### Workflow record: lattice parameter b of ZrPtSe4 (P2/m) controlled by pressure

This search looked for the pressure that brought the lattice parameter b of ZrPtSe4 (P2/m) to 3.765 Å, with a tolerance of 0.001 Å, using rev-vdW-DF2 in VASP. Runs were possible only at the following settings: 0, 0.5, 1, 1.5 and 2 GPa.

At 2 GPa, the first run gave 3.749 Å. The run left the value too low. As pressure usually shortens the lattice parameters, the setting was moved to 1 GPa, and the result was 3.760 Å.

A straight line through the last two runs reached the target at about 0.55 GPa. The nearest setting available was 0.5 GPa, which gave 3.765 Å. This met the tolerance, and no further runs were needed. In total, three runs were made.